Question: which of 11 crystals of space group Imma has a mean nearest-neighbour distance of 2.741 Å, within 0.030 Å? The mean nearest-neighbour distance is calculated for one candidate at a time with PBE in VASP 6.6.1.

Known values of mean atomic mass for all candidates are given in the following table.

```
candidate  mean atomic mass (u)
Si4Sn                      46.2
Si5Sn2                     54.0
Fe3Co2Pt                   80.1
Pb2TeS                    143.5
Sn2SeS                     87.1
MnFeCoS4                   42.6
YNiCu                      70.4
LaMnCo                     84.3
HfPbO3                     86.7
TiBe                       28.4
TiMo                       71.9
```

Among crystals of space group Imma, a higher mean atomic mass has mostly gone with a larger mean nearest-neighbour distance in earlier results, and the search uses this as a guide.

First up is Sn2SeS, at 2.956 Å.

The value is above target. A lower mean atomic mass should help, so YNiCu (mean atomic mass 70.4 u) was run next and gives 2.721 Å.

This is the crystal the search was looking for, so it ends here.